The aim of this part is to find the biaxial strain in the (0001) plane at which the density of InBP2 (R3m) reaches 4.225 g/cm³, to within 0.010 g/cm³, using PET-MAD-S 1.6 calculations in UPET. Only the settings -2, -1, 0, +1 and +2 % were available for the runs.

Starting at 0 %, the calculation returns 4.280 g/cm³.

It is known that stretching a crystal usually lowers its density. As the current value was too high, this pointed towards +1 %, and that run returned 4.226 g/cm³.

As this falls within the allowed deviation from 4.225 g/cm³, the search stopped here, having taken two runs in total.